The aim is the pressure at which NbSbTe4 (P-6m2) has a density of states near the Fermi level of 0.85 states/eV per atom, within 0.01 states/eV per atom. Runs with PBE+D3(BJ) in VASP are used to find it. Runs are available only at 0, 1, 2 and 4 GPa.

Starting at 0 GPa gives a value of 0.89 states/eV per atom. With the extreme setting, the first result was too high. The search therefore continued on the one remaining side with 2 GPa, which gave 0.84 states/eV per atom.

This is within the tolerance. The search ends after two runs. The runs, interpolated, put exactly 0.85 states/eV per atom at about 1.60 GPa.